This search concerns 10 crystals of space group P-3m1, of which one with a maximum zone-centre phonon frequency without LO shift within 10.00 cm⁻¹ of 357.44 cm⁻¹ is to be found. Each candidate is evaluated separately in CP2K 2026.2 with PBEsol.

The candidates and their previously known mean atomic masses are as follows.

| candidate | mean atomic mass (u) |
|---|---|
| Au3Bi2 | 201.77 |
| CsLiI2 | 98.41 |
| LiNiSn2 | 75.76 |
| ScGa2InO6 | 39.52 |
| Hf2As2S | 107.78 |
| RbAgBr2 | 88.29 |
| Ag3Bi2 | 148.31 |
| CdPb2S3 | 103.83 |
| Al2GaInS6 | 43.09 |
| RbAgI2 | 111.78 |

Among crystals of space group P-3m1, a higher mean atomic mass has mostly been found together with a lower maximum zone-centre phonon frequency without LO shift in earlier results, and the search is guided accordingly.

A first calculation for Ag3Bi2 gave a maximum zone-centre phonon frequency without LO shift of 148.34 cm⁻¹.

To bring the value up, the next pick had a lower mean atomic mass. It was RbAgBr2, whose mean atomic mass was 88.29 u, and the result was 117.27 cm⁻¹.

Contrary to expectation, RbAgBr2 gave a result further from the target, so the mean atomic mass cannot serve as the sole guide. Further candidates are considered. As the last result is too low, ScGa2InO6, with a lower mean atomic mass (39.52 u), was calculated next and gave 664.97 cm⁻¹.

A straight line through the last two results put the target at a mean atomic mass of about 66.90 u. Of the remaining candidates, LiNiSn2 came nearest (75.76 u) and gave 354.62 cm⁻¹.

The target of 357.44 cm⁻¹ is thereby met within the tolerance, and this crystal is identified as the one sought.